## Finding the right strain along [0001] under uniaxial stress for a target transverse strain in SiGe3 (P-6m2)

My question here is simple: what strain along [0001] under uniaxial stress brings the transverse strain of SiGe3 (P-6m2) to 0.38 %, give or take 0.03 %? To find out, I ran LDA calculations in VASP 6.6.1. Only the following settings could be computed: -2, -1, +1 and +2 %.

I started at +2 % and got -0.30 %.

So far the value was too low. It is well established that a crystal that is stretched in one direction usually shrinks across it, so the next setting to try was +1 %, and it gave -0.16 %.

Drawing a straight line through the last two results, I expect the target near -2.9 %. I ran the closest available setting, -2 %, and got 0.36 %.

This falls within the tolerance, and I stopped there.